The question is which of 15 crystals of space group P-43m has a minimum optical phonon frequency of 49.04 cm⁻¹, within 9.00 cm⁻¹. The minimum optical phonon frequency was calculated for one candidate at a time, with LDA in CP2K 2026.2. From earlier calculations, the volume per atom is already available for all candidates:

```
candidate  volume per atom (Å³)
ZnHg3Te4                 32.154
In3BN4                   12.225
Cd4TeS3                  26.480
GaAl3N4                  10.423
Al4P3N                   16.967
CdHg3Se4                 27.991
Cd3HgSe4                 27.687
Ga4AsN3                  13.589
SnC7                      7.710
Ge5Sn3                   25.859
TiAl3N4                  10.610
GaIn3Sb4                 32.227
Rb4TiSe4                 33.399
AlB3As4                  15.440
Si3SnC4                  11.220
```

For crystals of space group P-43m, previous results indicate that the volume per atom and the minimum optical phonon frequency tend to move in opposite directions: where the volume per atom is larger, the minimum optical phonon frequency is mostly lower. This informs the order of candidates.

1. Starting with SnC7, the result is 335.91 cm⁻¹.
2. The value is too high. Moving to a larger volume per atom, the next candidate was Rb4TiSe4, with 33.399 Å³, and it gave 27.71 cm⁻¹.
3. A linear estimate from the last two results points to a volume per atom near 31.621 Å³. The closest remaining candidate is ZnHg3Te4, at 32.154 Å³, which gives 20.30 cm⁻¹.
4. The result for ZnHg3Te4 moved away from the target, against the rule of thumb, so the volume per atom is evidently not all that counts. Since the result is below the target, I chose a crystal with a smaller volume per atom, namely Cd3HgSe4 (27.687 Å³), which gave 27.94 cm⁻¹.
5. Draw a straight line through the last two points. It reaches the target at a volume per atom of roughly 15.350 Å³. AlB3As4, at 15.440 Å³, is the closest match left. It gives 144.36 cm⁻¹.
6. A linear estimate from the last two points places the target near a volume per atom of 25.467 Å³. The closest remaining candidate is Ge5Sn3, at 25.859 Å³, which yielded 57.00 cm⁻¹.

This crystal is accordingly the one that was being looked for, and no further candidates need to be examined.